Which of 12 crystals of space group P6_3mc has a band gap of 1.445 eV, within 0.200 eV? The band gap is calculated with rSCAN in VASP for one candidate at a time. Before these calculations, the structures were relaxed with another method, PBEsol.

Each candidate's mean atomic mass is known beforehand and appears in the table below.

| candidate | mean atomic mass (u) |
|---|---|
| Mg2Ni3O8 | 27.13 |
| TaSiC2 | 58.26 |
| GaInN2 | 53.14 |
| Mg2Pt3O8 | 58.60 |
| Al2GaN3 | 27.62 |
| Mg2Pd3O8 | 38.14 |
| SiGeO4 | 27.45 |
| MnFe4W | 77.03 |
| NbSiC2 | 36.25 |
| SiCO4 | 17.35 |
| TaMnFe4 | 76.54 |
| SnSiO4 | 35.13 |

Earlier results for crystals of space group P6_3mc show that those with a higher mean atomic mass mostly have a smaller band gap, which guides the choice among these candidates.

1. For SiCO4, the first candidate, the result is 6.253 eV.
2. Next, because the value is too high, comes Mg2Pt3O8, whose mean atomic mass of 58.60 u is higher. Its result is 1.476 eV.

The crystal thus meets the target within the tolerance, and the search ended.